# Finding the biaxial strain in the (010) plane that gives NiSbTe4 (P2/m) the wanted strain normal to the plane

For NiSbTe4 (P2/m), I look for the biaxial strain in the (010) plane that brings the strain normal to the plane to −1.16 %, with a tolerance of 0.10 %. Each run is a PBE+D3(BJ) calculation in VASP. I can only run the calculation at the following settings: -1.6, -0.8, +0.8 and +1.6 %.

I start with a run at −0.8 % and obtain 0.63 %.
My result is too high at this point. Since a crystal that is stretched in a plane usually gets thinner across it, the next setting should be +1.6 %. It gives −1.20 %.
The result is close enough to the target, so I end the search after two runs.
An interpolation between the runs suggests that exactly −1.16 % corresponds to about +1.548 %.